## Searching crystals of space group R-3m for a target effective electron mass

Among 8 crystals of space group R-3m, I look for an effective electron mass of 0.368 mₑ within 0.010 mₑ. Each candidate is calculated in turn with LDA (VWN) in FLEUR. All structures were relaxed with r2SCAN prior to the calculations reported here. I start from the band gap values of the candidates, known from earlier calculations and collected in the following table.

```
candidate,band gap (eV)
Mg2ZnCdO4,1.79
CsLaS2,2.31
Ca3ZnO4,3.12
Y6ScInN8,0.34
ScAgF4,2.21
NaCoO2,0.76
CdPbSe2,0.31
Sc4InN5,0.38
```

For crystals of space group R-3m, earlier results indicate that the effective electron mass is mostly larger where the band gap is larger. This guides my choice. The first candidate is NaCoO2, for which I obtain 1.061 mₑ. Since the value is too high, the next candidate should have a smaller band gap. I take Y6ScInN8 (0.34 eV), which yields 0.275 mₑ. Drawing a straight line through the two most recent results, I place the target at a band gap of about 0.39 eV. Among those left, Sc4InN5 (0.38 eV) lies nearest and gives 0.370 mₑ. This crystal matches the target of 0.368 mₑ within the tolerance, so it is the one I was looking for. The search took three runs.